# SO2 (Aea2): setting the effective electron mass by means of the pressure

The question is at which pressure the effective electron mass of SO2 (Aea2) reaches 1.85 mₑ, within 0.07 mₑ. Calculations with PBEsol+D3(BJ) in GPAW provide the answer. The atomic positions and cell shapes had been optimized beforehand with HSE06+D3. Only the settings 0, 1.5, 3 and 6 GPa can be examined, as the runs are restricted to these values.

The search begins at 0 GPa, where the value is 3.12 mₑ. With the first run placed at one end of the range of settings and its result too high, the remaining candidates all lay on one side, and the following run, at 3 GPa, gave 2.05 mₑ. The last step went in the right direction but not far enough, so the next calculation is made further on, at 6 GPa. It gives 1.70 mₑ. No available setting meets the target of 1.85 mₑ within the tolerance. It falls between the results of the adjacent settings 3 GPa and 6 GPa, of which 6 GPa comes closest with 1.70 mₑ. Linear interpolation between them places the target at roughly 4.7 GPa.

All runs mentioned in the preceding account are summarized below in their original order.

| pressure (GPa) | electron mass (mₑ) |
|---|---|
| 0 | 3.12 |
| 3 | 2.05 |
| 6 | 1.70 |